**Searching among crystals that contain molybdenum for a crystal with a chosen formation energy**

Among 14 crystals that contain molybdenum, one with a formation energy of −2.466 eV/atom within 0.090 eV/atom is sought. The calculations use WC in SIESTA 5.4.2, one candidate at a time.

Listed here is mean nearest-neighbour distance for the candidates, as found in earlier calculations.

| candidate | mean nearest-neighbour distance (Å) |
|---|---|
| HfMoN2 (P-6) | 2.062 |
| BaMoO4 (I4_1/a) | 1.940 |
| ZrTiMoSi6 (P2) | 2.559 |
| ZrNb2MoN4 (P2/m) | 2.208 |
| Al4CuMo (I4/mmm) | 2.584 |
| Al5Mo (P6_322) | 2.745 |
| TiMoN (Imma) | 2.039 |
| Nb2MoO8 (Cmm2) | 1.862 |
| Zn3MoN4 (P2_1) | 1.887 |
| TiMoN (I4_1md) | 2.054 |
| Hf3Nb2MoN6 (P-3m1) | 2.212 |
| NbMo3N4 (P2/m) | 2.174 |
| NiMo (WC type) | 2.625 |
| TaCo6Mo (P4/mmm) | 2.502 |

Guiding the choice is a rule from earlier results for crystals that contain molybdenum: a larger mean nearest-neighbour distance mostly comes with a higher formation energy.

A first calculation on Zn3MoN4 yields −0.299 eV/atom.

Too high. Next is Nb2MoO8, whose mean nearest-neighbour distance of 1.862 Å is smaller, with a result of −2.469 eV/atom.

Here the result is within the tolerance around the target −2.466 eV/atom, so this is the crystal sought.